PET-MAD-S 1.6 calculations in UPET are used to identify, among 11 crystals of space group Cm, a crystal whose Debye temperature equals 405.5 K within 8.0 K. One candidate is calculated at a time.

For every candidate, the mean atomic mass is already available and is listed below.

```json
[
  {"candidate": "YAlIn2N4", "mean atomic mass (u)": 50.19},
  {"candidate": "ZnCd2HgSe4", "mean atomic mass (u)": 100.83},
  {"candidate": "Al2GaIn3As3N3", "mean atomic mass (u)": 61.24},
  {"candidate": "NaLi2Sc3N3Cl3", "mean atomic mass (u)": 26.68},
  {"candidate": "Mg3Zn2Cd4Se9", "mean atomic mass (u)": 75.78},
  {"candidate": "Al6SbAs3P2", "mean atomic mass (u)": 47.53},
  {"candidate": "Zn3HgTe2Se2", "mean atomic mass (u)": 101.23},
  {"candidate": "Ga2BiN3", "mean atomic mass (u)": 65.07},
  {"candidate": "Mg3Zn3Se5S", "mean atomic mass (u)": 58.00},
  {"candidate": "Ga5SbAs4", "mean atomic mass (u)": 77.01},
  {"candidate": "Al5In2Sb6As", "mean atomic mass (u)": 83.57}
]
```

For crystals of space group Cm, it is known from earlier results that the Debye temperature is mostly lower where the mean atomic mass is higher. This relation is applied when candidates are chosen.

1. The search begins with Al5In2Sb6As, for which a Debye temperature of 253.2 K is calculated.
2. Since this result is too low, a crystal with a lower mean atomic mass is selected next: YAlIn2N4, with 50.19 u, which gives 410.8 K.

This crystal is therefore the one sought, and the search was ended after two runs.